Which of 14 crystals that contain oxygen has a transverse speed of sound of 3.4 km/s, to within 0.1 km/s? The transverse speed of sound is calculated with PBEsol in VASP, one candidate at a time.

For every candidate the mean atomic mass is known beforehand, as listed here.

| candidate | structure | mean atomic mass (u) |
|---|---|---|
| MgZnCd2O4 | P3m1 | 47.3 |
| ScAlO3 | C2/m | 24.0 |
| EuO | rock salt | 84.0 |
| SnO2 | Pbcn | 50.2 |
| Sc2GaInO6 | R-3 | 37.0 |
| ZrSiGeSnO8 | I-4m2 | 36.6 |
| TaSbO5 | P2/m | 54.7 |
| MgMoO4 | Cmcm | 30.7 |
| Sr2TiPbO6 | Fm-3m | 52.6 |
| BeO | wurtzite | 12.5 |
| SnSiO4 | I-4m2 | 35.1 |
| MgCdO2 | I-42d | 42.2 |
| Lu2Hf2O7 | Fd-3m | 74.4 |
| SbO2 | fluorite | 51.3 |

In earlier results for crystals that contain oxygen, those with a higher mean atomic mass have mostly had a lower transverse speed of sound, so we choose candidates with this in mind. We begin with Lu2Hf2O7, and its transverse speed of sound is found to be 3.2 km/s. That is too low, so we turn to a crystal with a lower mean atomic mass: Sr2TiPbO6, whose mean atomic mass is 52.6 u. It gives 3.4 km/s. That matches the target of 3.4 km/s, so this crystal is the one sought.